The task is to find the strain along [0001] under uniaxial stress at which MgSiO3 (R3c) has a minimum optical phonon frequency of 266.5 cm⁻¹, within 1.0 cm⁻¹. The runs use PBE in VASP 6.6.1. Only the following settings are available: -3, -1.5, 0, +1.5 and +3 %.

At 0 %, the first run gives 270.9 cm⁻¹.

Since the value is too high and a single run gives no direction, a second run follows at -1.5 %, with 266.4 cm⁻¹.

The search therefore ends here, after two runs, with a result close enough to 266.5 cm⁻¹.

Exactly 266.5 cm⁻¹ would lie near -1.47 %, interpolated between the runs.